Among 13 crystals of three elements, one with a band gap of 2.85 eV, within 0.20 eV, is wanted. The calculations are done with r2SCAN in Quantum ESPRESSO 7.5, candidate by candidate. Before these calculations, the structures had been relaxed with another method, PBEsol.

We already have the mean atomic mass for all candidates, as listed below.

```
candidate	mean atomic mass (u)
NaMnO2 (P-1)	27.5
HfMoC (P31m)	95.5
LiS3I (P6_3)	46.0
ZnCuO2 (R3m)	40.2
Hf3TiN2 (Amm2)	101.9
YScF6 (Fm-3m)	31.0
Zr2HfN4 (Imma)	59.6
YTiS3 (cubic perovskite)	46.6
ZrTiO4 (I-4m2)	33.8
LiIO3 (P6_3)	36.4
KClO3 (R3m)	24.5
BaPO3 (P2_1/c)	43.3
TiTaRu2 (P4/mmm)	107.7
```

In earlier results for crystals of three elements, the mean atomic mass and the band gap mostly move in opposite directions, so a higher mean atomic mass points to a smaller band gap. This guides the choice.

1. The first candidate is YScF6, with a band gap of 7.83 eV.
2. The value lies above the target. We therefore choose a crystal with a higher mean atomic mass, namely HfMoC (95.5 u), which gives 0.00 eV.
3. The value lies below the target. We therefore choose a crystal with a lower mean atomic mass, namely Zr2HfN4 (59.6 u), which gives 0.94 eV.
4. The value falls short of the target, so we go to a lower mean atomic mass. For ZnCuO2 (mean atomic mass 40.2 u), the result is 0.00 eV.
5. Against the rule of thumb, ZnCuO2 took us further from the target. The mean atomic mass is clearly not the only factor, so the search continues. Since the result is below the target, we look for a lower mean atomic mass. ZrTiO4, at 33.8 u, gives 2.79 eV.

The search ends here, as this crystal matches what we were looking for.